Which of 11 films with (10-10) faces has a surface energy of 2.202 J/m², to within 0.100 J/m²? Each candidate is calculated in turn with PET-MAD-S 1.6 in UPET.

The mean nearest-neighbour distance of each candidate, known from earlier calculations, is listed below.

| candidate | crystal structure | film | mean nearest-neighbour distance (Å) |
|---|---|---|---|
| BN(10-10) | wurtzite | 8.8 Å | 1.495 |
| Sc2AlN3(10-10) | P-3m1 | 10.8 Å | 2.023 |
| SrCaMg4(10-10) | P6_3mc | 16.5 Å | 3.302 |
| SiO2(10-10) | R32 | 4.6 Å | 1.603 |
| Hf2TiC3(10-10) | P-3m1 | 8.3 Å | 2.121 |
| Mg2Sn(10-10) | P-62m | 14.6 Å | 3.049 |
| NbC(10-10) | NiAs type | 5.4 Å | 2.158 |
| PdSb(10-10) | NiAs type | 14.1 Å | 2.715 |
| AlP(10-10) | wurtzite | 6.7 Å | 2.293 |
| AlGa3In2As6(10-10) | P31m | 18.4 Å | 2.474 |
| CaLi2(10-10) | P6_3/mmc | 10.6 Å | 3.226 |

Among films with (10-10) faces, a larger mean nearest-neighbour distance has mostly gone with a lower surface energy in earlier results. The search uses this to pick the next candidate. Starting with SiO2(10-10), the result is 1.202 J/m². Too low, so BN(10-10) is chosen next for its smaller mean nearest-neighbour distance of 1.495 Å. Its result is 2.173 J/m². That matches the target of 2.202 J/m², and the search stops after two runs.